Among 10 crystals of space group P4mm that contain germanium, we look for one whose electron–phonon coupling constant equals 0.089 within 0.009. The unnamed code calculates the electron–phonon coupling constant at the PBEsol level for one candidate at a time. We already know the Drude plasma energy of each candidate from earlier calculations, listed here.

```
candidate	Drude plasma energy (eV)
TiTaV2Ge2	3.7
TiWSi2Ge2	4.5
TiWGe2	5.1
Ni2Pd2SiGe	3.5
Ta2Si3Ge	5.5
Mo2Si3Ge	2.3
ZrTaV2Ge2	3.6
HfTaV2Ge2	3.6
TaWSi2Ge2	3.9
TiMoGe2	5.1
```

The choice draws on earlier results for crystals of space group P4mm that contain germanium: where the Drude plasma energy is higher, the electron–phonon coupling constant is mostly larger as well.

Starting with TiMoGe2, we obtain 0.344.

Too high. The next choice is Ni2Pd2SiGe, with a lower Drude plasma energy of 3.5 eV, and it returns 0.119.

The result exceeds the target. We move to a lower Drude plasma energy and take Mo2Si3Ge (2.3 eV), which yields 0.092.

This crystal satisfies the target of 0.089 within the tolerance, and the search closes after three runs.